# Searching among crystals that contain phosphorus for a chosen bulk modulus

This search covers 12 crystals that contain phosphorus. The aim is a bulk modulus of 116.81 GPa, within 4.00 GPa, calculated with PET-OMat-S in UPET 0.3.1, one crystal after another. The mean nearest-neighbour distances of the candidates come from earlier calculations and are listed below.

| candidate | structure | mean nearest-neighbour distance (Å) |
|---|---|---|
| B3SbAsP | Cm | 2.036 |
| Al2Ga2AsP3 | Amm2 | 2.395 |
| TaNb4P5 | C2/m | 2.515 |
| Al6AsP2N3 | P31m | 2.046 |
| Al2PN | Cm | 2.029 |
| AlB3P4 | Amm2 | 2.030 |
| In4SbAsP2 | R3m | 2.633 |
| GaInSbP | Pmm2 | 2.559 |
| Al2Ga4P3N3 | Pm | 2.069 |
| Rb4CuPBr3 | P-6m2 | 3.136 |
| MgPbAsP | I2_12_12_1 | 2.608 |
| BP | zinc blende | 1.968 |

Earlier results for crystals that contain phosphorus show that those with a larger mean nearest-neighbour distance mostly have a lower bulk modulus. This guides the choice of candidates.

Al2Ga2AsP3 goes first, with a bulk modulus of 74.56 GPa.

We need a higher value and turn to Al6AsP2N3, with a smaller mean nearest-neighbour distance of 2.046 Å. It returns 106.02 GPa.

Too low. We pick BP with a smaller mean nearest-neighbour distance of 1.968 Å and obtain 151.14 GPa.

We fit a straight line to the last two results and find a mean nearest-neighbour distance of about 2.027 Å. Among the rest, Al2PN (2.029 Å) is nearest. It gives 118.95 GPa.

That settles it. This crystal is the one sought, found after four runs.